## Screening crystals that contain nitrogen by Debye temperature

Suppose we need a Debye temperature of 209.27 K, within 9.00 K, and have 12 crystals that contain nitrogen to choose from. Using PET-OMat-S in UPET, we calculate the Debye temperature of one candidate after another. The mean atomic mass of every candidate is already known:

| candidate | structure | mean atomic mass (u) |
|---|---|---|
| AlGaPN | Pmm2 | 35 |
| In2Co6CN | Fm-3m | 61 |
| YAl4N5 | R-3m | 27 |
| Zr2Hf2CN3 | R3m | 74 |
| Sc3AlIn2N6 | C2/m | 40 |
| ZrMo3N4 | Cmmm | 54 |
| Y2Sc3In3N8 | Pmm2 | 48 |
| Zr3HfN4 | P4/mmm | 64 |
| Zr3V2CN4 | R-3m | 44 |
| Hf2SiN4 | Cc | 63 |
| EuSnN2 | P3m1 | 75 |
| ScAl3Ga4N8 | Pm | 32 |

Earlier results for crystals that contain nitrogen show that those with a higher mean atomic mass mostly have a lower Debye temperature. We use this to guide the choice. The first candidate is In2Co6CN, with a Debye temperature of 455.05 K. Too high. We pick a crystal with a higher mean atomic mass, EuSnN2 (75 u), and get 212.88 K. That matches 209.27 K closely enough, and we have found our crystal.